Which of 12 crystals that contain phosphorus has a bulk modulus of 64.32 GPa, within 2.00 GPa? The bulk modulus is calculated with PBEsol in the unnamed plane-wave code, one candidate at a time. Below are the candidates with their mean nearest-neighbour distance, taken from earlier calculations.

\begin{tabular}{lrr}
\hline
candidate & structure & mean nearest-neighbour distance (Å) \\
\hline
Al3GaP2N2 & P3m1 & 2.03 \\
In3SbP2 & I-4m2 & 2.61 \\
Ga3SbAsP & P3m1 & 2.43 \\
Al2GaAsP2 & Cm & 2.38 \\
GaIn5SbP5 & Pmm2 & 2.54 \\
AlGa3P2N2 & P3m1 & 2.05 \\
Ga3InAs2P2 & Pm & 2.40 \\
Ta2V2Si4As3P & I4mm & 2.53 \\
NaScZn4P4 & P2/m & 2.44 \\
AlInP2 & P-6m2 & 2.46 \\
Mg2SiGeP4 & I-4 & 2.33 \\
Al2Ga4As3P3 & C2 & 2.39 \\
\hline
\end{tabular}

Earlier results for crystals that contain phosphorus show that a larger mean nearest-neighbour distance mostly goes with a lower bulk modulus. This guides the choice among these candidates.

The search begins with In3SbP2. The result is 56.52 GPa. The value falls short. A smaller mean nearest-neighbour distance should help, so Ta2V2Si4As3P (2.53 Å) is next. It gives 171.21 GPa. A straight line through the two latest results hits the target at a mean nearest-neighbour distance of roughly 2.60 Å. The best match left is GaIn5SbP5 with 2.54 Å. Its value is 63.22 GPa. This crystal is the one we were looking for. The search ends after three runs.